To find a volume per atom of 33.10 Å³ within 0.60 Å³ among 13 crystals that contain aluminium, the candidates are calculated one by one with PBE+U in VASP. For all candidates, the mean atomic mass is already available, as listed below.

| candidate | mean atomic mass (u) |
|---|---|
| SmEu2Al (Imma) | 120.3 |
| GdAlGa2 (R-3m) | 80.9 |
| AlFe3B6O15 (R3) | 20.0 |
| Li4AlCo3O8 (R-3m) | 22.5 |
| Ca12GdAl14 (C2/m) | 37.6 |
| Al2Fe2Sb2O9 (Pbam) | 36.9 |
| Eu2Al2Ga6Os (P4/mmm) | 87.9 |
| VAl2Co3O8 (R-3m) | 29.3 |
| GdCr4Al8 (I4/mmm) | 44.7 |
| Gd2Al6PtSi4 (R-3m) | 60.3 |
| Eu3Al2Co6 (Im-3m) | 78.5 |
| AlFeNiO4 (Imma) | 29.4 |
| AlFe2O4 (R3m) | 29.0 |

The choice of candidates is guided by earlier results for crystals that contain aluminium, in which a higher mean atomic mass mostly coincides with a larger volume per atom.

1. The calculation for Ca12GdAl14, taken first, yields 25.71 Å³.
2. This result is too low, so the next candidate has a higher mean atomic mass: Gd2Al6PtSi4, with 60.3 u. It gives 19.82 Å³.
3. Contrary to the rule of thumb, Gd2Al6PtSi4 lies further from the target than the previous candidate. Other factors besides the mean atomic mass evidently matter, and the search goes on. Because the result is too low, SmEu2Al is calculated next. Its mean atomic mass of 120.3 u is higher, and it yields 33.25 Å³.

SmEu2Al meets the target with 33.25 Å³, after three runs.